Runs with PBEsol in GPAW 26.7.0 with local orbitals determine the share of Au replaced by Co at which Au (fcc) has a net spin moment per atom of 0.5 μB, within 0.1 μB. The geometries rest on a prior relaxation with PBE, a different method from the one used for the values. Runs are possible at 25, 50, 75 and 100 % only.

A first run at 75 % returns 1.3 μB. That exceeds the target. To learn which way to go, a second run at 25 % follows and returns 0.5 μB. This result is close enough to 0.5 μB, and the search ends after two runs.